Finding a target electron affinity among films with (11-20) faces

Which of 10 films with (11-20) faces has an electron affinity of 1.1 eV, within 0.1 eV? To find out, the electron affinity is calculated for one candidate at a time with r2SCAN in VASP 6.6.1. The structures used here were not relaxed with the same method but had been relaxed beforehand with PBEsol. Each candidate's band gap is available from earlier calculations, and the table that follows sets these values side by side.

| candidate | crystal structure | film | band gap (eV) |
|---|---|---|---|
| Ga2AsP(11-20) | R3m | 5.9 Å | 0.5 |
| AlGa2In2P5(11-20) | R3m | 4.0 Å | 2.2 |
| Ga2In2SbAs3(11-20) | R3m | 10.6 Å | 1.0 |
| Y2ScBiN4(11-20) | – | 8 Å, Bi at the surface | 1.6 |
| Al4GaP5(11-20) | R3m | 5.8 Å | 0.6 |
| SiGe2(11-20) | P3m1 | 5.9 Å, H-capped | 1.8 |
| Ga2AsN(11-20) | R3m | 7.2 Å | 0.8 |
| K2BrCl(11-20) | R-3m | 9.0 Å | 4.8 |
| AlH3(11-20) | R-3c | 11.0 Å | 2.6 |
| In3As2P(11-20) | P3m1 | 8.5 Å | 1.3 |

In earlier results for films with (11-20) faces, a larger band gap has mostly been accompanied by a smaller electron affinity. We use this trend to decide which of the candidates to examine. The first candidate is AlGa2In2P5(11-20), and its electron affinity comes out as 3.6 eV. Being above the target, the result points toward a larger band gap, so we calculate K2BrCl(11-20) (4.8 eV) and find 1.1 eV. With that, the search is over, since this crystal matches the target within the tolerance after two runs.